### The volume per atom across crystals that contain tin and how to hit a target

The aim here is to find, among 15 crystals that contain tin, one with a volume per atom of 17.36 Å³ to within 1.00 Å³. Each candidate is calculated in turn using PBE in the unnamed code. Each candidate's mean atomic mass is known in advance, as the following table shows.

| candidate | structure | mean atomic mass (u) |
|---|---|---|
| Ca2SnO3 | P6/mmm | 41.14 |
| Si2Sn | I4/mmm | 58.29 |
| Ge9Sn5C6 | P1 | 65.96 |
| Sn2Bi2S | P6/mmm | 137.49 |
| Na2Zn2Sn | I4/mmm | 59.09 |
| SrSnSe3 | cubic perovskite | 88.65 |
| Rb3Sn | Fm-3m | 93.78 |
| Ag2Sn | antifluorite | 111.48 |
| Ga2SnO2 | I4/mmm | 58.03 |
| NbSnH2 | P4/mmm | 53.41 |
| Sn2As2Se | I4/mmm | 93.25 |
| CsSnBr3 | cubic perovskite | 98.27 |
| SnPb2 | rutile | 177.70 |
| SnP5 | P4/mmm | 45.60 |
| SnF | P4/mmm | 68.85 |

The choice is guided by earlier results for crystals that contain tin: those whose mean atomic mass is higher mostly have a volume per atom that is larger. We begin with SnF, whose volume per atom comes out as 21.83 Å³. Since the result is above the target, the next candidate should have a lower mean atomic mass. We pick NbSnH2 (53.41 u), which gives 12.24 Å³. A straight line through the last two results puts the target at a mean atomic mass of about 61.65 u. Of the remaining candidates, Na2Zn2Sn (59.09 u) comes closest, and it gives 24.28 Å³. With the result above the target, we try Ga2SnO2, whose mean atomic mass of 58.03 u is lower. Its result is 16.64 Å³. This crystal fits the target of 17.36 Å³, which ends the search.